**Lu2Ge2O5 (P-3m1): finding the pressure for a given minimum direct gap**

Problem: at which pressure does the minimum direct gap of Lu2Ge2O5 (P-3m1) reach 0.85 eV, to within 0.01 eV? This is answered by calculations with LDA in GPAW. Structural relaxation had been carried out beforehand with PBE. Calculations can only be run at the following settings: 0, 2, 4 and 8 GPa.

The first run, at 4 GPa, gives 0.79 eV.

The value is below the target. With a single run the direction is unknown, so we try 2 GPa, which gives 0.85 eV. The result agrees with the target of 0.85 eV within the tolerance, so no further runs are needed.